Using VASP with PBEsol, candidates among 10 crystals that contain niobium are calculated one by one until one has a minimum direct gap of 2.70 eV, within 0.10 eV. Earlier calculations give the formation energy of each candidate:

```
candidate            formation energy (eV/atom)
CsNbS3 (Amm2)                            −1.030
NbCu3Se4 (P-43m)                         −0.493
Ca2LaNbO6 (Pmm2)                         −2.965
K2Li8TaNbO10 (P1)                        −2.333
LaNbS4 (I4_1/a)                          −1.333
K3Ta2NbB2O12 (Amm2)                      −2.687
TaNbCu2O6 (R-3)                          −2.039
LiScNbAlO6 (Pm)                          −2.931
CsNbO3 (Amm2)                            −2.482
NbInS2O2 (P2_1)                          −1.500
```

For crystals that contain niobium, earlier results link a higher formation energy with a smaller minimum direct gap in most cases. Candidates are picked with this in mind.

Beginning with TaNbCu2O6 gives 0.56 eV.

To bring the value up, Ca2LaNbO6 is chosen (formation energy −2.965 eV/atom, lower). Result: 2.65 eV.

Match found. The search ends with this crystal.